We looked for a crystal with a minimum direct gap of 2.8 eV, within 0.1 eV, among 12 crystals that contain antimony. Each candidate was calculated in turn with optB86b-vdW in VASP. Relaxation of the crystal structures had been carried out earlier, with PBE.

The values of the mean atomic mass, known in advance for each candidate, are collected below.

| candidate | structure | mean atomic mass (u) |
|---|---|---|
| PbSbPO6 | P312 | 50.7 |
| Ca2SbPO6 | Fm-3m | 32.9 |
| InSbTeS2 | Imm2 | 85.7 |
| Pb2SbPO6 | Fm-3m | 66.3 |
| TaSbO4 | Cmmm | 61.1 |
| PbSbAsO6 | P312 | 55.5 |
| Sr2SbPO6 | Fm-3m | 42.4 |
| TaSbO5 | I4mm | 54.7 |
| Al4SbAs2P | Cm | 51.3 |
| Ba2SbPO6 | Fm-3m | 52.3 |
| BiSbSe3 | Pnma | 113.5 |
| PbBiSbO6 | P312 | 70.4 |

The selection was guided by earlier results for crystals that contain antimony, in which the minimum direct gap was mostly smaller where the mean atomic mass was higher.

A first calculation, for InSbTeS2, gave a minimum direct gap of 0.3 eV. Too low a value led to Ca2SbPO6, whose mean atomic mass of 32.9 u was lower. The calculation gave 3.2 eV. By a linear estimate through the last two results, the target lay at a mean atomic mass of about 40.2 u. Of those not yet calculated, Sr2SbPO6, at 42.4 u, came closest. It gave 3.1 eV. A straight line through the two most recent results met the target at a mean atomic mass of about 70.9 u. Since PbBiSbO6 came nearest with 70.4 u, it was taken next and gave 1.3 eV. A linear estimate from the last two results placed the target near a mean atomic mass of 47.1 u. The closest remaining candidate was PbSbPO6, with 50.7 u, which gave 2.8 eV. This result met the target of 2.8 eV within the tolerance, so the crystal sought had been identified after five runs.